**Which of the crystals that contain germanium meets a set maximum zone-centre phonon frequency without LO shift**

The goal is a maximum zone-centre phonon frequency without LO shift of 371 cm⁻¹, within 30 cm⁻¹, among 15 crystals that contain germanium. Each candidate is calculated in turn, using r2SCAN in the unnamed plane-wave code. Known values of the bulk modulus, taken from earlier calculations, are given for all candidates in the table.

```
candidate           bulk modulus (GPa)
ZrGeO4 (I4_1/a)                    228
TaWSi2Ge2 (P4/mmm)                 193
Ge11Pb (P3m1)                       64
Si7Ge (P-43m)                       94
SrGe2PbO6 (P4/mmm)                 193
ZnNi2Ge (Heusler)                  176
ScGaSiGeO7 (P1)                    157
Ge3N4 (Fd-3m)                      247
HfGeO4 (I4_1md)                    225
GePb4C3 (P-4m2)                     70
Co4SiGe3 (R3)                      190
GeTe (R3m)                          31
Si3Ge (R3m)                         91
Cr3Ge2 (P-6m2)                     192
HfNbGe2 (P4/mmm)                   135
```

Earlier results for crystals that contain germanium show that those with a higher bulk modulus mostly have a higher maximum zone-centre phonon frequency without LO shift. This guides the choice of candidates.

A first run on TaWSi2Ge2 yields 408 cm⁻¹. Too high. Moving to a lower bulk modulus, we try ZnNi2Ge (176 GPa) and get 219 cm⁻¹. A straight line through the last two results puts the target at a bulk modulus of about 190 GPa. Of the candidates left, Co4SiGe3 comes nearest with 190 GPa, and it gives 395 cm⁻¹. This crystal is the one sought, so the search ends after three runs.